**The lattice parameter c of GaInN2 (P6_3mc) as a function of pressure**

We determine the pressure at which the lattice parameter c of GaInN2 (P6_3mc) reaches 10.659 Å, within 0.008 Å, using PBEsol calculations in VASP. Calculations are available only at 0, 2, 4, 6 and 8 GPa.

Starting at 0 GPa, we obtain 10.704 Å.

It is known that pressure usually shortens the lattice parameters. As the result was too high, the search moved to 2 GPa and obtained 10.657 Å.

With this, the search for 10.659 Å is complete after two runs.

Exactly 10.659 Å would follow at about 1.91 GPa, by interpolation between the runs.